For LaAlO3 (cubic perovskite), the aim is a density of 6.99 g/cm³, within 0.10 g/cm³. The question is what share of La replaced by Lu gets there, and HSE06 calculations in the unnamed code answer it. Not every setting is open to calculation. Runs can be carried out at 0, 25, 50, 75 and 100 % only.

A first calculation is made at 50 %. It returns 7.50 g/cm³. With the value too high and no direction yet known, the next calculation goes to 75 %. It returns 7.99 g/cm³.

A linear estimate puts the target at about 24 %. With 25 % as the closest available setting, the calculation returns 7.04 g/cm³. That meets the target within the tolerance, so no further runs are needed.